**Tuning the static permittivity of Li3N (P6_3/mmc) by biaxial strain in the (10-10) plane**

At which biaxial strain in the (10-10) plane does Li3N (P6_3/mmc) reach a static permittivity of 13.17, within 0.04? We determine this by LDA calculations with Quantum ESPRESSO. No settings other than 0, +0.75, +1.5 and +2.25 % can be used for a run.

The first run, at +0.75 %, gives 12.51. This is too low, and one point alone does not tell us which way to move. The second run, at +1.5 %, gives 12.80.

Drawing a straight line through the last two results, we expect the target near +2.46 %. The closest setting we can use is +2.25 %. It gives 13.15. The target is reached within the tolerance after three runs, and the search is complete.

All of the runs discussed so far are gathered below, in the order in which they were made.

\begin{tabular}{lr}
\hline
strain (\%) & static relative permittivity \\
\hline
0.75 & 12.51 \\
1.5 & 12.80 \\
2.25 & 13.15 \\
\hline
\end{tabular}